Calculations with r2SCAN, run in VASP, are used to find the biaxial strain in the (0001) plane that brings the mean nearest-neighbour distance of AlBiO3 (R3m) to 1.955 Å, allowing 0.001 Å either way. The calculations can only be run at a fixed set of settings, however: -2.4, -1.2, 0, +1.2 and +2.4 %.

Starting at 0 %, we obtain 1.941 Å. Because stretching a crystal usually moves its atoms apart, a value that is too low points towards +1.2 %. Running that setting yields 1.948 Å.

On a straight line through the last two points, the target falls at about +2.4 %. The closest setting we can use is +2.4 %, and it yields 1.955 Å. That is within the tolerance, so the search stops here.